# What share of S replaced by Se gives CaS (rock salt) the wanted volume per atom

For CaS (rock salt) I look for the share of S replaced by Se that brings the volume per atom to 24.5 Å³, give or take 0.1 Å³, using PBEsol in Quantum ESPRESSO. I can only run the calculations at 0, 25, 50, 75 and 100 %.

At 25 % the first run gives 23.1 Å³. Too low. With a single run I cannot tell the direction, so I make a second run at 50 %, which gives 23.8 Å³. From a straight line through the last two runs the target should lie at about 75 %. At 75 %, the closest I can use, I get 24.5 Å³. That is inside the tolerance, and I need no further runs.